## Thickness of a hydrogen-capped film with (110) faces required for a given band gap of Ge (diamond)

Calculations with PBE, carried out in GPAW, are used to find the thickness of a hydrogen-capped film with (110) faces that brings the band gap of Ge (diamond) to 1.74 eV, within 0.06 eV. The data cover the settings 4.1, 6.1, 8.1 and 10.2 Å and no others.

A first calculation at 6.1 Å returns 1.08 eV. The result falls short of the target. To find the direction, a second run follows at 4.1 Å and yields 1.73 eV. With that, the result lies within the tolerance, and the search stops after two runs.